The search concerns 9 crystals of four elements, and the goal is a band gap of 0.581 eV, within 0.100 eV. With HSE03 in VASP, the candidates are calculated one at a time. The crystal structures had been relaxed beforehand with PBEsol.

For every candidate the mean atomic mass is known in advance. The values are given below.

```
candidate   structure  mean atomic mass (u)
CsRbZrI6        F-43m                   119
AlIn2Sb2As       P3m1                    96
ZnCu2GeSe4      I-42m                    73
TiZnGaIr        F-43m                    94
VIn2PO8          Amm2                    37
SnPbTeS           R3m                   121
MnCdAg2Cl6         R3                    60
AlGaCdS4          I-4                    48
AlGaSbP          P3m1                    62
```

For crystals of four elements, earlier results link a higher mean atomic mass to a smaller band gap in most cases. The choice of the next candidate follows this rule.

The first candidate is SnPbTeS, whose band gap comes out at 0.245 eV. Being too low, the value points to a lower mean atomic mass. Accordingly, AlIn2Sb2As (96 u) is calculated next, giving 0.155 eV. Against expectation, the calculation for AlIn2Sb2As leads away from the target. Since the mean atomic mass does not account for everything, more candidates have to be tried. With the last value too low, TiZnGaIr is taken next, as its mean atomic mass (94 u) is lower. The calculation yields 0.580 eV. Here the target of 0.581 eV is met, and the crystal in question has been found after three runs.